Which of 10 films with (100) faces has an electron affinity of 3.3 eV, within 0.1 eV? We calculated the electron affinity one candidate at a time with revPBE+D3(BJ) in CP2K. Before the calculations, the structures were relaxed with a different method, PBEsol.

From earlier calculations, the candidates have the following values of band gap.

```
candidate	crystal structure	film	band gap (eV)
Mg3H2Cl4(100)	I4/mmm	10.9 Å	4.27
ZnGeN2(100)	Pna2_1	8.2 Å	1.16
SiGeO4(100)	Pmn2_1	8.3 Å	1.02
Ga2O3(100)	C2/m	17.9 Å	2.33
AlIn2Cu3O6(100)	C2/m	14.1 Å	0.20
Si2GeC(100)	Pmn2_1	8.5 Å	0.36
Al2O3(100)	C2/m	11.5 Å	4.52
SiSn(100)	Imm2	6.3 Å, H-capped	1.46
AlIn2BN4(100)	I-4	11.4 Å	0.37
Ga2InN3(100)	Cmc2_1	9.9 Å	1.35
```

Since films with (100) faces with a larger band gap have mostly shown a smaller electron affinity in earlier results, the candidates are chosen with this in mind.

The first candidate is Ga2InN3(100), whose electron affinity comes out as 4.6 eV. Since the result is too high, we chose Mg3H2Cl4(100), whose band gap is larger at 4.27 eV, and obtained 3.3 eV. This is within the tolerance, so the crystal sought has been found after two runs.